The volume per atom of TiPt3 (Cu3Au type) depends on the biaxial strain in the (001) plane. Using MEAM in LAMMPS, we search for the setting that brings it to 15.574 Å³, within 0.030 Å³. Only the settings -2.4, -1.2, 0, +1.2 and +2.4 % can be used in the calculations.

A first calculation is made at 0 %. The result is 15.335 Å³. Because the current value is too low and stretching a crystal usually gives it more volume, the setting is moved accordingly. The run at +2.4 % gives 15.563 Å³. This agrees with the target of 15.574 Å³ within the tolerance, which concludes the search after two runs.